At which pressure does the density of WMo6C7 (P-6m2) come to 10.003 g/cm³, within 0.008 g/cm³? We find out with PBEsol in GPAW. Only a fixed set of settings is available: 0, 2, 4 and 6 GPa.

At 0 GPa the calculation gives 9.849 g/cm³. Here pressure raises the density. Our result is too low, so 4 GPa is the sensible next step. It yields 9.952 g/cm³.

The last two runs give a linear estimate of about 6.0 GPa. We choose 6 GPa, the closest setting, and find 10.003 g/cm³. That is close enough to 10.003 g/cm³, and we stop here after three runs.

Here are all the runs in order.

| pressure (GPa) | density (g/cm³) |
|---|---|
| 0 | 9.849 |
| 4 | 9.952 |
| 6 | 10.003 |